Among 12 crystals of space group P4_2/mnm, we look for one whose minimum optical phonon frequency comes to 55.4 cm⁻¹, allowing 6.0 cm⁻¹ either way. We calculate the minimum optical phonon frequency with PBEsol in VASP, one crystal at a time.

Before we start, it helps to look at the known mean atomic mass of each candidate, listed below.

| candidate | mean atomic mass (u) |
|---|---|
| TiSe2 | 69 |
| MgTa2O6 | 54 |
| MgSb2O6 | 40 |
| ZnF2 | 34 |
| MgAs2O6 | 30 |
| ZnO | 41 |
| InP | 73 |
| BeO | 13 |
| SiO2 | 20 |
| NiF2 | 32 |
| ZnSe | 72 |
| Li2PtF6 | 36 |

When we choose among the candidates, a pattern from earlier results helps. In crystals of space group P4_2/mnm, those with a higher mean atomic mass mostly have a lower minimum optical phonon frequency. The first candidate is NiF2. Its minimum optical phonon frequency comes out as 65.9 cm⁻¹. Since the value exceeds the target, the next candidate should have a higher mean atomic mass. The calculation for Li2PtF6, whose mean atomic mass is 36 u, gives 47.7 cm⁻¹. A linear estimate from the last two results suggests a mean atomic mass of about 34 u. Among the crystals still left, ZnF2 is nearest, at 34 u. Its result is 56.0 cm⁻¹. This matches the target of 55.4 cm⁻¹, so this crystal is the one we were looking for. The search took three runs.